**Thickness of a film with (111) faces as a control on the minimum direct gap of CdF2 (fluorite)**

The aim here is to find the thickness of a film with (111) faces at which CdF2 (fluorite) attains a minimum direct gap of 3.363 eV, to within 0.007 eV. The minimum direct gap is computed with PBE in the unnamed code. No settings other than 6.3, 9.5, 12.7 and 15.8 Å were considered in the runs.

The first run, at 9.5 Å, gives 3.403 eV.

As the result is too high and the direction of change is not yet known, a second calculation at 15.8 Å follows, giving 3.336 eV.

The runs at 9.5 Å and 15.8 Å enclose the target. A calculation at 12.7 Å, between them, gives 3.363 eV.

This meets the target of 3.363 eV within the tolerance, which concludes the search after three runs.